Finding a crystal of chosen formation energy among crystals of space group P4mm

One candidate at a time, the formation energy of 13 crystals of space group P4mm is calculated with PBEsol in the unnamed code until one comes to 0.175 eV/atom within 0.040 eV/atom.

Known values of mean atomic mass for all candidates are as follows.

```
candidate   mean atomic mass (u)
FeNi3Ir3Ge                   110
TiCuRuW                       99
TaAl3Rh2                      78
Co3Au3Sb2                    126
Mn2Ni3Pd3                     76
TaAlCoCu                      83
Al3CoNiRh                     50
Ti3SiCN3                      28
Al3CoNiPt                     66
Fe3Ag3Sb2                     92
Fe2Co3Cu3                     60
Ca2Cd3As3                     80
Sc2V2SiGe                     49
```

Earlier results for crystals of space group P4mm show that those with a higher mean atomic mass mostly have a higher formation energy, which guides the choice.

A first calculation, for Al3CoNiRh, gives -0.775 eV/atom.

The result falls short, so a higher mean atomic mass is tried: TiCuRuW, at 99 u, gives -0.090 eV/atom.

As the value is below the target, FeNi3Ir3Ge is chosen next for its higher mean atomic mass of 110 u. It yields -0.095 eV/atom.

The rule of thumb fails for FeNi3Ir3Ge, whose result lies further from the target. The mean atomic mass is not the only factor. The search goes on. As the value is below the target, Co3Au3Sb2 is chosen next for its higher mean atomic mass of 126 u. It yields 0.163 eV/atom.

This crystal is the one sought, and the search ends.